The task was to identify which of 13 indium-doped crystals has a change in volume per atom of 1.912 % within 0.200 %. The change in volume per atom was computed successively for individual candidates with PET-OMat-S+D3(BJ) in UPET. The following table gives the distance to the site's neighbours of the candidates, taken from earlier calculations.

```
candidate  crystal structure                      defect  mean distance to neighbours (Å)
MgCu2SiS4             Pmn2_1  In-doped, cell of 32 atoms                            2.438
Mo4SeS7                 P3m1  In-doped, cell of 48 atoms                            2.621
TiSnPb2O6                R3m  In-doped, cell of 30 atoms                            2.298
Mg2Ge           antifluorite  In-doped, cell of 24 atoms                            2.798
TiPb2S6                P-3m1  In-doped, cell of 36 atoms                            2.614
SiGe3O8                   C2  In-doped, cell of 24 atoms                            2.045
Ga2SeS                 P-6m2  In-doped, cell of 32 atoms                            2.596
Si7SnC8                   Cm  In-doped, cell of 32 atoms                            2.139
Si3Ge3N8                  R3  In-doped, cell of 28 atoms                            2.097
ZrTiO4                 I-4m2  In-doped, cell of 30 atoms                            2.149
Zn6SeS5                 P3m1  In-doped, cell of 36 atoms                            2.526
MoSeS                  P-6m2  In-doped, cell of 24 atoms                            2.696
Zn2SeS                   R3m  In-doped, cell of 28 atoms                            2.554
```

Earlier results for indium-doped crystals show that those with a larger distance to the site's neighbours mostly have a smaller change in volume per atom. This trend was used to guide the choice among the candidates. The calculation for In-doped TiSnPb2O6, taken first, gives −0.009 %. Since the result is too low, In-doped SiGe3O8, whose distance to the site's neighbours is smaller at 2.045 Å, was calculated next, giving 5.024 %. A straight line through the two most recent results meets the target at a distance to the site's neighbours near 2.201 Å. The nearest remaining candidate, In-doped ZrTiO4 with 2.149 Å, gives 3.053 %. With the target set at 1.912 %, the search did not yield a matching crystal. The rule applied throughout, together with the results obtained, constrains the distance to the site's neighbours of the wanted crystal to lie between 2.149 Å and 2.298 Å. None of the candidates not yet examined falls in this window, and the best approximation remains In-doped ZrTiO4, with 3.053 %.